A formation energy of −0.46 eV/atom, within 0.05 eV/atom, is the target. The 14 candidates are crystals that contain titanium, and each is calculated individually with HSE06 in the unnamed plane-wave code. For each candidate, the volume per atom is available from earlier calculations. The table that follows gives these values.

| candidate | volume per atom (Å³) |
|---|---|
| Ti2VC3 (Immm) | 9.5 |
| TiPd (P2_1/m) | 15.4 |
| Ti4CN2 (I4/mmm) | 10.8 |
| ZrHfTi2N4 (Pmm2) | 10.5 |
| TiAl4Mo (Amm2) | 15.3 |
| ZrTi2C3 (Immm) | 11.0 |
| Mg2TiGeSe6 (R3) | 22.4 |
| Ti2WSi2 (P4/mbm) | 14.5 |
| Zr4Ti4CdAg3 (I4mm) | 19.4 |
| ZrTiVN3 (Imm2) | 10.0 |
| Ti2Al (P6_3/mmc) | 16.3 |
| HfTi2NiSi4 (Pm) | 15.2 |
| Ti3MoSi2 (Fmm2) | 14.9 |
| TiAl (P4/mmm) | 16.0 |

For crystals that contain titanium, earlier results link volume per atom and formation energy. Those with a larger volume per atom mostly have a higher formation energy. This relation guides the choice.

1. ZrTiVN3 is calculated first. The result is −1.51 eV/atom.
2. Being below the target, this calls for a candidate with a larger volume per atom. Zr4Ti4CdAg3, at 19.4 Å³, gives −0.05 eV/atom.
3. A straight line through the last two results puts the target at a volume per atom of about 16.8 Å³. Of the crystals left, Ti2Al comes nearest (16.3 Å³) and gives −0.35 eV/atom.
4. A straight line through the last two points indicates a volume per atom of about 15.2 Å³, and HfTi2NiSi4, whose volume per atom of 15.2 Å³ is the nearest among the rest, returns −0.55 eV/atom.
5. Line through the last two results: volume per atom ≈ 15.7 Å³. Nearest candidate left is TiPd at 15.4 Å³. It gives −0.60 eV/atom.
6. The rule of thumb fails for TiPd, whose result moved away from the target. The volume per atom does not determine everything. A result that is too low calls for a larger volume per atom. The candidate TiAl has 16.0 Å³. It yields −0.45 eV/atom.

With this result, the target of −0.46 eV/atom is met within the tolerance. The crystal sought has thus been found.